We have 9 crystals that contain antimony. We want one with an effective hole mass of 1.116 mₑ, give or take 0.008 mₑ. Each candidate is calculated separately with optB88-vdW in CP2K. Earlier calculations already give the minimum direct gap for each candidate. The table shows them.

```json
[
  {"candidate": "GeBiSbTe4", "structure": "R3m", "minimum direct gap (eV)": 0.3},
  {"candidate": "Al2SbAs", "structure": "R3m", "minimum direct gap (eV)": 0.4},
  {"candidate": "GaAlSb2", "structure": "P-4m2", "minimum direct gap (eV)": 0.3},
  {"candidate": "Al7Sb2P5", "structure": "R3m", "minimum direct gap (eV)": 0.7},
  {"candidate": "AlSb", "structure": "wurtzite", "minimum direct gap (eV)": 1.1},
  {"candidate": "GeBi2Sb2Te7", "structure": "P3m1", "minimum direct gap (eV)": 0.4},
  {"candidate": "Al6BiSb5", "structure": "P-4m2", "minimum direct gap (eV)": 1.0},
  {"candidate": "GeSb2Te2S2", "structure": "R3m", "minimum direct gap (eV)": 0.6},
  {"candidate": "TaSbCl8", "structure": "Cmmm", "minimum direct gap (eV)": 1.4}
]
```

Earlier results for crystals that contain antimony show a trend. Those with a larger minimum direct gap mostly have a larger effective hole mass. We use this to guide the choice.

The first candidate is Al2SbAs. Its effective hole mass comes out at 0.192 mₑ.

The result is too low, so the next minimum direct gap should be larger. TaSbCl8 has 1.4 eV. It gives 1.116 mₑ.

That is close enough to the target. This crystal is the one, and it took two runs to find.